**Finding the biaxial strain in the (001) plane that gives Mo (bcc) the wanted Fermi velocity**

The goal is a Fermi velocity of 7.913 ×10⁵ m/s for Mo (bcc), with a tolerance of 0.020 ×10⁵ m/s, and the setting we vary is the biaxial strain in the (001) plane. Each run is a PBE calculation in CP2K 2026.2. Runs exist for 0, +0.8, +1.6 and +2.4 %. Those are the only settings we can pick from.

At +0.8 %, the first calculation comes out at 7.808 ×10⁵ m/s.
The result is too low. To find out which direction helps, we make a second run at +1.6 %, which comes out at 7.686 ×10⁵ m/s.
Using a straight line through the two latest runs, we'd expect the target at about +0.11 %. We run the nearest setting, 0 %, and get 7.903 ×10⁵ m/s.
That is within the tolerance, so the search ends here, after three runs.